This search looks for the biaxial strain in the (001) plane at which Se (Pm-3m) reaches a density of 5.90 g/cm³, within 0.01 g/cm³. I ran the calculations with r2SCAN+D3(BJ) in GPAW 26.7.0. My runs are restricted to a fixed set of settings, namely 0, +1.2, +2.4 and +3.6 %.

I began with a run at 0 %, which gave 6.01 g/cm³. The value so far is too high. Since stretching a crystal usually lowers its density, I moved to +2.4 %, which gave 5.81 g/cm³. From a straight line through the last two runs I expected the target near +1.3 %. The run at +1.2 %, the nearest setting, gave 5.90 g/cm³. The result lies within the tolerance of the target, so no further runs are needed.